At which pressure does the product of resistivity and mean free path of Pd (fcc) reach 3.83 ×10⁻¹⁶ Ω m², within 0.02 ×10⁻¹⁶ Ω m²? This is answered here by calculations with PBEsol in the unnamed plane-wave code. For reference, the available settings are 0, 5, 10, 15 and 20 GPa, and no others.

We begin at 0 GPa, which gives 4.09 ×10⁻¹⁶ Ω m². A value above the target at the outermost setting leaves settings on one side only. The next, 10 GPa, yields 3.90 ×10⁻¹⁶ Ω m². A linear estimate from the last two runs puts the target near 13.7 GPa. The closest setting that can be used is 15 GPa, and it gives 3.83 ×10⁻¹⁶ Ω m². The result meets the target within the tolerance, which ends the search after three runs.

Below, the runs described in this text are set out in the order they were done.

| pressure (GPa) | resistivity × mean free path (×10⁻¹⁶ Ω m²) |
|---|---|
| 0 | 4.09 |
| 10 | 3.90 |
| 15 | 3.83 |